For SiC (R3m), we are looking for the biaxial strain in the (0001) plane that gives a band gap of 2.271 eV within 0.006 eV. Each run is a GFN1-xTB calculation in tblite. Before these calculations, we relaxed all structures with PBE. We can carry out the calculations at 0, +1.5, +3 and +4.5 %, and at no other settings.

Starting from +3 %, we get 2.188 eV. Since the value is too low and one run can't show the direction, we checked +1.5 % as well, which gives 2.229 eV. The linear estimate from the two most recent runs is about 0.0 %, so we went to the nearest available setting, 0 %. That gives 2.273 eV. This is close enough to the target of 2.271 eV, and we stop after three runs.